Screening crystals that contain lithium for a chosen band gap

The task is to find which of 10 crystals that contain lithium has a band gap of 3.69 eV, within 0.10 eV. The band gap is calculated for one candidate at a time, with RPBE in GPAW. The crystal structures had been relaxed with PBE before these calculations. The following table gives the mean atomic mass of each candidate, known beforehand.

```
candidate	mean atomic mass (u)
Na2Li4MnCl8 (I4/mmm)	27
LiLaO2 (P3m1)	44
LiRh3 (Imm2)	79
Li2TaNbSe6 (R3)	76
Li2TaAsO6 (R3)	37
LiInS2 (R3m)	46
Li2TaNbO6 (P4/m)	38
Li2TaNbS6 (R3)	48
LiAlO2 (R-3m)	16
Li2AgAuPd2O4 (Pmm2)	60
```

The choice of candidates is guided by earlier results. For crystals that contain lithium, those with a higher mean atomic mass mostly have a smaller band gap. The first run is for LiRh3. It gives 0.00 eV. This is below the target. The next crystal is Li2TaNbO6 (P4/m), whose mean atomic mass of 38 u is lower. It gives 2.07 eV. Too low a value calls for a lower mean atomic mass. The next candidate is LiAlO2, at 16 u. The result is 6.23 eV. A linear estimate gives about 29 u for the mean atomic mass. Among the remaining crystals, Na2Li4MnCl8 at 27 u is nearest. It gives 2.55 eV. The mean atomic mass of the wanted crystal is expected between 16 u and 27 u. This follows from the results so far and the rule used in the search. No untried candidate falls between these values. The search closes after four runs. The nearest result is that of Na2Li4MnCl8, at 2.55 eV.